Task: among 15 crystals of space group P4mm that contain oxygen, identify one whose mean nearest-neighbour distance is 2.08 Å to within 0.01 Å. The mean nearest-neighbour distance is obtained with r2SCAN calculations in VASP 6.6.1, one crystal at a time.

The mean atomic mass, already known for each candidate, is listed below.

| candidate | mean atomic mass (u) |
|---|---|
| VPbO3 | 61.2 |
| CaTaNO2 | 53.4 |
| SrTiPb2O6 | 64.6 |
| BaSrZrHfO6 | 59.1 |
| Ti2SnPbO6 | 51.8 |
| MgZn2CdO4 | 41.4 |
| BaTaNO2 | 72.9 |
| PbZrO3 | 69.3 |
| ZrHfPb2O6 | 78.0 |
| SrTaNO2 | 62.9 |
| MgSnO3 | 38.2 |
| TiSnPb2O6 | 67.7 |
| BaSrPb2O6 | 73.5 |
| LaCu2BiSe2O2 | 83.1 |
| ZrHfGe2O6 | 51.1 |

We are guided by earlier results for crystals of space group P4mm that contain oxygen: where the mean atomic mass is higher, the mean nearest-neighbour distance is mostly larger as well.

The first candidate is Ti2SnPbO6. Its mean nearest-neighbour distance comes out at 1.97 Å.

The result is too low, so a crystal with a higher mean atomic mass comes next: SrTaNO2, with a mean atomic mass of 62.9 u. It gives 2.09 Å.

The result agrees with the target of 2.08 Å within the tolerance, so this is the crystal sought.